The question addressed here is at which thickness of a film with (0001) faces the work function of VSi2 (P6_422) reaches 4.085 eV, within 0.002 eV, and calculations with SIESTA 5.4.2 at the PBEsol level are used to answer it. Before these calculations, all structures were relaxed using PBE. Because runs can be performed only at 4.2, 6.4, 8.5 and 10.6 Å, the discussion that follows is confined to these settings.

The first run, at 4.2 Å, gives 4.231 eV.
A value that is too high at the very end of the range leaves only the settings on one side to be tried, and the search accordingly moved to 8.5 Å, where the result was 4.081 eV.
Because the target falls between what was found at 4.2 Å and at 8.5 Å, the search continues at 6.4 Å, between the two, and obtains 4.086 eV.
This value is within the tolerance of the target, so no further runs were needed, and the search was complete after three runs.